### Al5GaAs6 (Pmm2): density against pressure

At which pressure does Al5GaAs6 (Pmm2) have a density of 4.106 g/cm³, within 0.006 g/cm³? To be answered by GFN1-xTB calculations in tblite. Runs are available only at 0, 0.5, 1 and 2 GPa.

First run at 1 GPa gives 4.167 g/cm³. Because pressure raises the density, a value that is too high calls for a step toward 0 GPa. Run at 0 GPa: 4.106 g/cm³. That meets the tolerance. No further runs needed.